We search 9 crystals that contain scandium for a formation energy of -3.929 eV/atom, within 0.100 eV/atom, calculating one candidate after another with LDA in GPAW.

We already have the mean nearest-neighbour distance for all candidates from earlier calculations. Here they are.

| candidate | structure | mean nearest-neighbour distance (Å) |
|---|---|---|
| LiScBr4 | Cmmm | 2.5882 |
| ScAl2BiO6 | I-42m | 1.9503 |
| Sc2GaN3 | P-3m1 | 2.1658 |
| YScO3 | P6_3/mmc | 2.0702 |
| ScFeGe | P-62m | 2.4891 |
| ScFeAsO | P4/nmm | 2.1684 |
| ScAlAg2 | Heusler | 2.7879 |
| ScCdS2Cl | P2/m | 2.5140 |
| LiScO2 | P4_12_12 | 1.9406 |

We can use what is known for crystals that contain scandium. In earlier results, those with a larger mean nearest-neighbour distance mostly had a higher formation energy, so that is how we pick.

The first calculation, for LiScBr4, gives a formation energy of -1.956 eV/atom.

Above the target, so a smaller mean nearest-neighbour distance is next: YScO3 with 2.0702 Å. Result: -3.925 eV/atom.

The search stops with this crystal, since it is the one we were looking for.